## Crystals of two elements: screening for a target volume per atom

The task is to find which of 12 crystals of two elements has a volume per atom of 7.460 Å³, within 0.800 Å³. The volume per atom is calculated for one candidate at a time with PBE+D3 in Quantum ESPRESSO 7.5.

As a guide, the mean atomic mass of each candidate is tabulated below.

```
candidate,structure,mean atomic mass (u)
CdS,zinc blende,72.23
LiF,rock salt,12.97
SnSe2,rutile,92.22
SnO2,rutile,50.24
BN,zinc blende,12.41
MgBr2,CdI2 type,61.37
Li2Se,antifluorite,30.95
LiCl,wurtzite,21.20
SiC,P6_3mc,20.05
SiC,wurtzite,20.05
SnO2,CdI2 type,50.24
CaLa,P4/nmm,89.49
```

The choice is guided by a trend seen in earlier results for crystals of two elements: where the mean atomic mass is higher, the volume per atom is mostly larger as well.

The search began with BN. Its volume per atom came out as 5.901 Å³. The value lies below the target. The next calculation was for SiC (P6_3mc), which has a higher mean atomic mass (20.05 u), and the result was 10.398 Å³. A linear estimate from the last two results placed the target at a mean atomic mass of about 15.06 u. The nearest candidate left was LiF (12.97 u), which gave 7.961 Å³. The result matches the target of 7.460 Å³, so this is the crystal that was looked for. The search took three runs.